# A wanted longitudinal speed of sound sought among crystals of space group P3m1 that contain silver

Among 9 crystals of space group P3m1 that contain silver, one with a longitudinal speed of sound of 4.606 km/s, within 0.070 km/s, is sought. The longitudinal speed of sound is calculated for one candidate after another with PET-OMat-S in UPET.

The mean nearest-neighbour distance of each candidate is known from earlier calculations and is listed below.

```
candidate	mean nearest-neighbour distance (Å)
InAg2Au	2.8971
Cu3AgPt2	2.6222
CoCu2Ag	2.5637
Co5NiAg6	2.6131
Co10NiAg	2.4573
InCuAgPd	2.7212
CuAgPt	2.6668
InAgSe2	2.6204
Ag2AuSb	2.9364
```

The choice is guided by earlier results for crystals of space group P3m1 that contain silver, in which those with a larger mean nearest-neighbour distance mostly have a lower longitudinal speed of sound. CuAgPt is calculated first and yields 4.061 km/s. The value lies below the target. The next candidate, CoCu2Ag, has a smaller mean nearest-neighbour distance (2.5637 Å) and yields 4.574 km/s. The crystal sought is thus found after two runs.